## Locating the share of Ge replaced by Si at which Ge2Sn3 (Cm) attains a given volume per atom

For Ge2Sn3 (Cm), the question is which share of Ge replaced by Si brings the volume per atom to 28.67 Å³, within 0.06 Å³. This is answered by calculations with r2SCAN in VASP 6.6.1. Runs are limited to 0, 25, 50, 87.5 and 100 %, and no intermediate settings are available.

At 50 %, the starting point, the result is 29.45 Å³. As the result is too high and the direction of change is not yet known, a second calculation follows at 87.5 %. It yields 28.84 Å³.

From the last two runs, a linear estimate puts the target at roughly 98 %. The run at 100 %, the nearest available setting, gives 28.69 Å³. This lies within the tolerance, and the search is complete after three runs in total.